For PtWSnSe6 (P3m1), the aim is to find the pressure at which the lattice parameter a becomes 3.670 Å, within 0.001 Å. This was done with rev-vdW-DF2, using VASP. I should say that runs are possible at 0, 0.5, 1 and 2 GPa and at nothing in between.

The first setting tried was 2 GPa, and it gave 3.654 Å. Up to now the value is too low. It is known that pressure usually shortens the lattice parameters. Following that, the search moves on to 0.5 GPa, where the result is 3.670 Å. That meets the target within the tolerance, so there was no need to go further. In all, the search used two runs.